The aim is to find, among 12 crystals of space group I4/mmm, one with a Fermi velocity of 2.7 ×10⁵ m/s, within 0.4 ×10⁵ m/s. Candidates are calculated one after another with PBE in VASP 6.6.1.

Known values of the mean nearest-neighbour distance, from earlier calculations, are listed for each candidate below.

| candidate | mean nearest-neighbour distance (Å) |
|---|---|
| AlTl2 | 3.204 |
| CoCu2 | 2.492 |
| Zn3In | 2.945 |
| TiAl3 | 2.719 |
| Au2Pt | 2.867 |
| NiMo2 | 2.656 |
| InAg3 | 2.979 |
| MnSi2 | 2.427 |
| TaAl3 | 2.728 |
| ZrAg2 | 2.916 |
| Ni2W | 2.530 |
| TaAl2Cu | 2.693 |

In crystals of space group I4/mmm, as earlier results show, the Fermi velocity mostly rises with the mean nearest-neighbour distance: a larger mean nearest-neighbour distance goes with a higher Fermi velocity. This guides the search.

The first candidate is Ni2W. Its Fermi velocity comes out as 1.7 ×10⁵ m/s.

That is too low, so the next candidate has a larger mean nearest-neighbour distance: NiMo2, with 2.656 Å. It gives 2.0 ×10⁵ m/s.

A straight line through the last two results reaches the target at a mean nearest-neighbour distance near 2.950 Å. Next is Zn3In, closest at 2.945 Å, which gives 15.1 ×10⁵ m/s.

A straight line through the last two results puts the target at a mean nearest-neighbour distance of about 2.671 Å. Of the remaining candidates, TaAl2Cu comes nearest, with 2.693 Å, and gives 2.8 ×10⁵ m/s.

That settles it: this is the crystal that was looked for.